This part of the report searches 12 lanthanum-doped crystals for one with a substitution energy of 1.079 eV, within 0.200 eV, and the substitution energy of each candidate is calculated in turn with PBEsol in VASP 6.6.1.

The following table summarises the distance to the site's neighbours of each candidate as known from earlier calculations.

| candidate | crystal structure | defect | mean distance to neighbours (Å) |
|---|---|---|---|
| SrLi2 | cubic Laves | La-doped, cell of 48 atoms | 3.717 |
| BaSrZrHfO6 | P4/mmm | La-doped, cell of 40 atoms | 2.256 |
| ZrO2 | P4_2/nmc | La-doped, cell of 24 atoms | 2.380 |
| SrHfC3N6 | R3 | La-doped, cell of 44 atoms | 2.537 |
| HfO2 | P4_2/nmc | La-doped, +0.5% biaxial strain in the (001) plane, cell of 24 atoms | 2.368 |
| SrPtSi | P2_13 | La-doped, cell of 24 atoms | 3.612 |
| ZrHfO4 | Pc | La-doped, cell of 24 atoms | 2.371 |
| Ba2ZrTiO6 | Fm-3m | La-doped, cell of 40 atoms | 2.788 |
| BaNi2P4 | I4/mmm | La-doped, cell of 28 atoms | 3.463 |
| YRu2Si2 | I4/mmm | La-doped, cell of 25 atoms | 3.229 |
| SrPd5 | P6/mmm | La-doped, cell of 36 atoms | 3.309 |
| MgZn2O3 | P3m1 | La-doped, cell of 36 atoms | 2.288 |

Previous results for lanthanum-doped crystals reveal a tendency for a larger distance to the site's neighbours to accompany a lower substitution energy, and the candidates were chosen with this in mind.

The first candidate is La-doped BaNi2P4, whose substitution energy comes out as −0.389 eV. As this is too low, a crystal with a smaller distance to the site's neighbours was needed, so La-doped YRu2Si2 (distance to the site's neighbours of 3.229 Å) came next and gave 0.279 eV. From a linear estimate based on the last two results, the target lies at a distance to the site's neighbours of about 2.949 Å. I therefore chose La-doped Ba2ZrTiO6, the nearest remaining candidate with 2.788 Å, which gives −0.387 eV. Contrary to the rule of thumb, the result for La-doped Ba2ZrTiO6 went away from the target, showing that the distance to the site's neighbours is not all that counts, and so the search carries on. Because the last result is too low, La-doped HfO2 was taken next, as its distance to the site's neighbours of 2.368 Å is smaller, and the calculation gives 3.293 eV. The last two results give a straight line that reaches the target at a distance to the site's neighbours of roughly 2.621 Å, and La-doped SrHfC3N6, whose distance to the site's neighbours of 2.537 Å is nearest among those left, gives 0.953 eV. This value is sufficiently close to the target, so this crystal is the one the search was aiming for.